BaLiGaP2 (I-4m2): adjusting the strain along [001] under uniaxial stress to set the band gap

To find the strain along [001] under uniaxial stress at which BaLiGaP2 (I-4m2) has a band gap of 0.86 eV (within 0.02 eV), I ran HSE06@PBE calculations in GPAW 26.7.0. All geometries come from an earlier relaxation with PBEsol. Runs are restricted to the following settings: -2, -1, 0, +1 and +2 %.

At 0 %, the first calculation gives 1.08 eV. That is too high, and one run does not show which way to go, so the second run is at +2 %. It gives 1.28 eV. A linear estimate from the last two points puts the target near −2.2 %. The closest setting that can be run is −2 %, and it gives 0.85 eV. The value is acceptably close to 0.86 eV, so no further runs are needed.